I searched for the strain along [0001] under uniaxial stress at which the volume per atom of AlBSbP (P3m1) comes to 20.40 Å³, with a tolerance of 0.02 Å³, running MACE-MPA-0 in MACE 0.3.16. The only settings I can do runs at are 0, +0.8, +1.6 and +2.4 %.

At 0 % the first calculation gives 20.19 Å³.
At this point the value is too low. Since stretching a crystal usually gives it more volume, I moved to +0.8 %, which gave 20.29 Å³.
Linearly, the last two runs point to about +1.68 %. I used +1.6 %, the nearest available setting, which comes out at 20.39 Å³.
This is close enough to 20.40 Å³, so no further runs were needed.